At what biaxial strain in its plane is the mean nearest-neighbour distance of HfSeO (single layer) equal to 2.2980 Å, within 0.0010 Å? We answer with PBEsol runs in VASP. Only the settings 0, +0.5, +1 and +2 % can be used for runs.

A first run at 0 % yields 2.2929 Å. The value is too low. We know that stretching a crystal usually moves its atoms apart, so +1 % is the setting to try, and it yields 2.3034 Å. Drawing a straight line through the last two points puts the target near +0.49 %. We run the nearest setting, +0.5 %, and get 2.2981 Å. This lies within the tolerance, so the search ends after three runs.